**Search for a specified band gap in crystals that contain selenium**

This section identifies which of 8 crystals that contain selenium reaches a band gap of 1.23 eV to within 0.06 eV. Each candidate is calculated in turn with r2SCAN in GPAW. All structures used here were relaxed beforehand with PBEsol.

Below, each candidate is listed with its known mean atomic mass.

```
candidate           mean atomic mass (u)
Sn2SeS (P4/mmm)                       87
ZnHgSe2 (P6_3mc)                     106
GeSn3Se4 (R3m)                        93
Cd4HgSe5 (I-4)                       105
BaNiSe3 (P6_3/mmc)                    87
LiIn2AgSe4 (I-4)                      83
Rb5NaSe3 (P-62m)                      76
Mg2SeS (P4/mmm)                       40
```

Earlier results for crystals that contain selenium link a higher mean atomic mass to a smaller band gap in most cases, and the candidates are chosen accordingly.

For ZnHgSe2, the first candidate, the band gap comes out as 0.34 eV. To raise the result, we select Sn2SeS, with a lower mean atomic mass of 87 u. Its value is 0.00 eV. Against the rule of thumb, Sn2SeS leads away from the target, indicating that the mean atomic mass alone does not decide the result. We continue the search. Since the result falls short of the target, the next candidate has a lower mean atomic mass. This is LiIn2AgSe4 (83 u), which gives 1.25 eV. The search is thus complete after three runs, with this crystal as the result.